# Finding the share of O replaced by S that gives ZnO (zinc blende) a wanted density

We want the density of ZnO (zinc blende) to be 4.27 g/cm³, within 0.08 g/cm³, and vary the share of O replaced by S to get there. The calculations use PBEsol+D3 in SIESTA 5.4.2. Possible runs are restricted to the settings 0, 25, 75 and 100 %.

A first calculation at 75 % gives 4.56 g/cm³. Too high. One run alone does not tell which way to move, so a second run follows at 25 %, giving 5.35 g/cm³. From the last two results, a straight line meets the target at roughly 93 %. The run at 100 %, the closest available, gives 4.24 g/cm³. With this, the target 4.27 g/cm³ is met within the tolerance. The search is complete.